**Selection from crystals of space group R-3m by transverse speed of sound**

To identify which of 12 crystals of space group R-3m reaches a transverse speed of sound of 4.238 km/s within 0.090 km/s, the transverse speed of sound is calculated candidate by candidate with SevenNet-0 as implemented in SevenNet.

Earlier calculations provide the volume per atom for each candidate, as summarized below.

| candidate | volume per atom (Å³) |
|---|---|
| NaCu3O2 | 14.685 |
| Al4NiAgRu2 | 13.810 |
| Zr2Ti2VN5 | 10.631 |
| Zn2SeS | 18.009 |
| Nb2GeC | 14.678 |
| Mg2ZnCdO4 | 10.779 |
| NiCu5O8 | 10.263 |
| YAl4N5 | 9.754 |
| Al4Ni2PtRu | 13.097 |
| Y3GaN4 | 13.536 |
| Ta4NbC5 | 11.303 |
| Ba2Pt3O8 | 16.035 |

Among crystals of space group R-3m, a larger volume per atom has been found in earlier results to go mostly with a lower transverse speed of sound, and the selection was guided accordingly.

Calculation of Y3GaN4 as the first candidate yields 2.703 km/s. The value is too low, and YAl4N5, having a smaller volume per atom of 9.754 Å³, is therefore examined. It gives 4.218 km/s. The target of 4.238 km/s is reached within the tolerance, and the search was completed after two runs with this crystal.